The question is at which pressure the mean nearest-neighbour distance of Pd (fcc) reaches 2.735 Å, within 0.002 Å. Calculations with PBEsol in the unnamed plane-wave code answer it. Calculations can be performed at 0, 2, 4, 6 and 8 GPa and at no other setting.

The first setting is 0 GPa. It yields 2.740 Å.

Status: the value is too high. Known relation: pressure usually brings the atoms closer together. Next setting: 2 GPa. Result: 2.731 Å. Between 0 GPa and 2 GPa there is no further setting. Their results enclose the target of 2.735 Å. Each result is outside the tolerance. The nearest is 2 GPa. It gives 2.731 Å. The target would be reached at about 1.1 GPa on a straight line.